This section describes a search among 9 aluminium-doped crystals that contain arsenic for a substitution energy of 2.441 eV, with a tolerance of 0.040 eV. Calculations are performed with PBEsol in VASP, one candidate at a time. Earlier calculations provide the change in volume per atom for each candidate. These values are collected below.

```
candidate    crystal structure                      defect  change in volume (%)
Ga2SbAs                    R3m  Al-doped, cell of 28 atoms                   0.1
Mg3Ni3As4                P-43m  Al-doped, cell of 30 atoms                  -0.6
Ga3AgAs2Se2              P-4m2  Al-doped, cell of 32 atoms                   0.0
ZnSiAsP                     Cc  Al-doped, cell of 32 atoms                   0.7
TaSiAs                  P4/nmm  Al-doped, cell of 24 atoms                   0.7
Ni4As3Se5                   R3  Al-doped, cell of 24 atoms                   2.7
InNi6As                 P4/mmm  Al-doped, cell of 32 atoms                  -1.6
GaInAsP                    R3m  Al-doped, cell of 28 atoms                   0.0
SrMn2As2                 P-3m1  Al-doped, cell of 30 atoms                   0.9
```

Earlier results for aluminium-doped crystals that contain arsenic show that those with a larger change in volume per atom mostly have a higher substitution energy. This is used to guide the choice of candidates.

As the first candidate, Al-doped InNi6As is calculated, and its substitution energy comes out as -1.386 eV. The last result falls short of the target. A candidate with a larger change in volume per atom is therefore calculated: Al-doped SrMn2As2 (0.9 %), which yields 2.440 eV. The search ends here, since this crystal reaches the target of 2.441 eV within the tolerance after two runs.